Which of 11 crystals of space group P3m1 has a Young's modulus of 78.5 GPa, give or take 10.0 GPa? To answer this, we calculate the Young's modulus of one candidate after another, using PET-OMat-S in UPET.

The following table shows the mean nearest-neighbour distance for each candidate, as obtained in earlier calculations.

| candidate | mean nearest-neighbour distance (Å) |
|---|---|
| Al3NiIrRu | 2.544 |
| MgSnN2 | 2.067 |
| ScGa2N3 | 1.992 |
| Mn5HgTe4Se2 | 2.664 |
| AlIn2P2N | 2.301 |
| Zn2TeSe | 2.539 |
| ZrHfTiN3 | 2.211 |
| In3Bi2P | 2.770 |
| Si2Ge3Pb | 2.476 |
| Ge5Pb3 | 2.629 |
| TiWN | 2.096 |

The choice of candidates is guided by earlier results for crystals of space group P3m1, in which a larger mean nearest-neighbour distance mostly comes with a lower Young's modulus.

The first candidate is MgSnN2, and the calculation gives 151.3 GPa. Too high. A crystal with a larger mean nearest-neighbour distance should bring us closer, so we try AlIn2P2N with 2.301 Å, which gives 92.8 GPa. Because the value is above the target, we look for a larger mean nearest-neighbour distance and take Si2Ge3Pb (2.476 Å). Its result is 72.6 GPa. With this result the search is over, because this crystal is the one being sought.